Calculations with PBEsol in Quantum ESPRESSO determine at which pressure the volume per atom of MgTiO3 (R-3) reaches 10.04 Å³ within 0.02 Å³. The accessible settings are limited to 0, 3, 6 and 9 GPa.

At 6 GPa, the first run yields 9.89 Å³. The value so far is too low. Since pressure lowers the volume per atom, the next setting is 0 GPa, which gives 10.22 Å³. A linear estimate from the last two runs puts the target at about 3.3 GPa. The nearest setting available is 3 GPa, which gives 10.05 Å³. The target of 10.04 Å³ is thus met within tolerance, after three runs.